The aim is to find, among 11 crystals of space group Pmm2, one with a bulk modulus of 25.6 GPa within 6.0 GPa. Candidates are calculated one by one using PBE in the unnamed code.

Each candidate's volume per atom has already been calculated. The values are summarised in the table below.

```
candidate   volume per atom (Å³)
In2CuAg4Au                18.277
MgZn2Se3                  24.662
SrHgPCl                   29.447
LiInTeO                   22.052
TaNb3P4                   15.992
ScIn5N6                   15.815
Si3SnO8                    9.165
AlCu6Sn                   13.563
SrCaZr2O6                 14.588
KLaSn2O6                  13.854
In4SbAs2P                 30.372
```

For crystals of space group Pmm2, earlier calculations indicate that a lower bulk modulus mostly accompanies a larger volume per atom. The candidates are ranked accordingly. The calculation for KLaSn2O6, the first candidate, yields a bulk modulus of 128.5 GPa. Since the value is too high, MgZn2Se3 is tried next because of its larger volume per atom of 24.662 Å³. Its result is 52.2 GPa. From the last two results, a linear estimate places the target at about 28.430 Å³ in volume per atom. Among those left, SrHgPCl is nearest, with 29.447 Å³, and returns 22.1 GPa. That matches the target within the tolerance, and the search stops.